CF4 (C2/c): adjusting pressure to reach a prescribed band gap

This search seeks the pressure for which CF4 (C2/c) has a band gap of 12.08 eV, with a tolerance of 0.02 eV. Each run is an HSE06+D3 calculation performed in VASP. Within this study, a crystal can be evaluated at 0, 0.5, 1 and 1.5 GPa only.

The initial setting is 0 GPa. This gives 11.81 eV. The initial calculation was made at an extreme setting and produced a value below the target. This leaves only settings on one side, and the search proceeds to 1 GPa, for which the result is 12.08 eV. The result lies within the tolerance, so the search is concluded.